## Finding a crystal with a chosen mean nearest-neighbour distance among crystals of space group Cm

Here we have 8 crystals of space group Cm, and we look for one with a mean nearest-neighbour distance of 1.959 Å, within 0.020 Å. The mean nearest-neighbour distance is calculated for one candidate at a time with PBEsol in VASP 6.6.1. Before we start, the table shows the known mean atomic mass of every candidate.

| candidate | mean atomic mass (u) |
|---|---|
| ScAl2Ga3N6 | 33 |
| Ga5InSb3As3 | 88 |
| Cu4HgSe2S3 | 71 |
| Al4In2P5N | 42 |
| In4Ag5Sn | 112 |
| Al3InCd2O8 | 39 |
| Hf2SiGe3N8 | 51 |
| Zr3SnO8 | 43 |

Here is a helpful pattern from earlier results: among crystals of space group Cm, the mean atomic mass and the mean nearest-neighbour distance mostly rise together. So we let the mean atomic mass guide our choice.

For ScAl2Ga3N6, the first one we try, the mean nearest-neighbour distance is 1.927 Å.

That is too low, so next we try a crystal with a higher mean atomic mass: Al3InCd2O8, whose mean atomic mass is 39 u. It gives 1.948 Å.

This is the one we were after, with the target of 1.959 Å met, and the search ends after two runs.